This search sought the share of O replaced by F giving SnO (sheet) a film height of 2.48 Å, within 0.01 Å. All runs used MACE-MPA-0 with MACE. Runs were possible only at 0, 5.56, 12.5 and 25 %.

At 5.56 %, the first run gave 2.41 Å. Too low, but one point did not fix the direction. A second run at 0 % gave 2.36 Å. A straight line through the two latest runs gave about 13.3 % for the target, so the next run was at 12.5 %, the closest available. It gave 2.48 Å. The result fell inside the tolerance, so no further runs were made. The search took three runs.